Among 11 crystals that contain hydrogen, one is sought whose volume per atom equals 6.94 Å³ to within 0.40 Å³. Calculations with LDA in VASP are made for a single candidate at a time.

Each candidate's mean atomic mass is known beforehand and is given in the table below.

```
candidate    structure  mean atomic mass (u)
TiH           P4_2/mmc                 24.44
GeH              P-3m1                 36.82
Ta2H              C222                120.97
Li3HS            Pm-3m                 10.78
LiH           P6_3/mmc                  3.97
LiH          NiAs type                  3.97
TiH2            I4/mmm                 16.63
LiH          CsCl type                  3.97
Mn3SnH           Pm-3m                 56.91
Ti2HC             R-3m                 27.19
CsH        zinc blende                 66.96
```

In earlier work on crystals that contain hydrogen, those with a higher mean atomic mass were mostly found to have a larger volume per atom. Candidates are picked with this in mind.

First to be calculated is TiH, with a volume per atom of 9.42 Å³.

With the value above the target, a candidate with a lower mean atomic mass is needed, and TiH2 (16.63 u) gives 6.82 Å³.

This meets the target of 6.94 Å³ to within tolerance, and the search among the crystals ends.